We want to find, among 15 crystals that contain vanadium, a crystal with an effective electron mass of 1.30 mₑ, allowing 0.04 mₑ either way. The effective electron mass is calculated for one candidate after another with PBEsol in SIESTA.

Before we start, it helps to look at the minimum direct gap of each candidate, which is known from earlier calculations.

| candidate | structure | minimum direct gap (eV) |
|---|---|---|
| VBS4 | I-4 | 0.52 |
| VCoSi | half-Heusler | 1.03 |
| MgV2CdO7 | C2 | 2.76 |
| VAg3O4 | C2/c | 1.09 |
| V2MoO8 | Cmm2 | 1.12 |
| V2CdHgO7 | C2 | 2.34 |
| Sr2VGaO6 | Fm-3m | 1.56 |
| VGaO4 | Cmmm | 0.38 |
| NbVO5 | Cm | 1.89 |
| Sr2VAlO6 | Fm-3m | 1.37 |
| VCu3S4 | P-43m | 1.41 |
| VInO4 | I4_1/a | 1.63 |
| K2TaVO6 | Amm2 | 2.31 |
| V2O5 | Pbam | 1.23 |
| VAlC2 | P6_3mc | 0.82 |

Among crystals that contain vanadium, earlier results show that the effective electron mass is mostly larger when the minimum direct gap is larger. This guides our choice of candidate.

1. The first candidate is VCoSi, and its effective electron mass comes out as 0.34 mₑ.
2. We are below the target, so we go to V2CdHgO7, whose minimum direct gap of 2.34 eV is larger. This gives 1.29 mₑ.

We are now close enough to the target of 1.30 mₑ, and this crystal is the one we wanted.